The estimated Vickers hardness of crystals that contain gallium and the search for a target value

Which of 11 crystals that contain gallium has an estimated Vickers hardness of 4.2 GPa, within 0.6 GPa? The estimated Vickers hardness is calculated with r2SCAN in VASP 6.6.1, one candidate at a time. Earlier calculations give the formation energy of each candidate:

| candidate | structure | formation energy (eV/atom) |
|---|---|---|
| Ga3InN4 | Cm | -0.49 |
| AlGaSbAs | I2_12_12_1 | -0.37 |
| GaAlN2 | P3m1 | -1.18 |
| GaBN2 | P-4m2 | -0.67 |
| GaBP2 | P3m1 | -0.22 |
| Al3GaSbAs3 | Pm | -0.48 |
| GaIn2Sb2P | I-4m2 | -0.24 |
| Ga5BAs6 | P3m1 | -0.29 |
| GaInSb2 | R3m | -0.21 |
| Ga2AsP | Pmn2_1 | -0.48 |
| GaB2As3 | P3m1 | -0.02 |

For crystals that contain gallium, earlier results link a higher formation energy mostly to a lower estimated Vickers hardness. The next candidate is picked accordingly.

The first candidate is Al3GaSbAs3, with an estimated Vickers hardness of 6.1 GPa. To come down, the search turns to a higher formation energy: AlGaSbAs (formation energy -0.37 eV/atom) yields 5.9 GPa. Above the target, so a higher formation energy is needed: Ga5BAs6, at -0.29 eV/atom, gives 7.6 GPa. Ga5BAs6 contradicts the rule of thumb, moving away from the target. The formation energy is not all that counts, and the search goes on. To come down, the search turns to a higher formation energy: GaInSb2 (formation energy -0.21 eV/atom) yields 4.0 GPa. This is the crystal sought. The search took four runs.